Share of Cu replaced by Pd required for a target density in Zr3Cu4Si2 (P-62m)

Calculations with PBEsol in VASP were used to find the share of Cu replaced by Pd at which the density of Zr3Cu4Si2 (P-62m) came to 7.565 g/cm³, to within 0.090 g/cm³. Runs were available for 0, 25, 50, 75 and 100 %, and only for these.

The run at 0 % came first and yielded 7.130 g/cm³. The first run used a setting at one end of the range and gave a value that was too low. The search therefore moved to the only side left and tried 25 %, which gave 7.397 g/cm³.

A linear estimate from the last two runs put the target at about 41 %. The run was made at 50 %, the closest setting available, and gave 7.844 g/cm³. Neither 25 % nor 50 % gave a result within the tolerance, although the target of 7.565 g/cm³ lay between their results and no available setting lay between them. The closest result was 7.397 g/cm³, for 25 %. A straight line between the two results reached the target at about 34 %.

The runs described above are listed below in the order in which they were carried out.

| share replaced (%) | density (g/cm³) |
|---|---|
| 0 | 7.130 |
| 25 | 7.397 |
| 50 | 7.844 |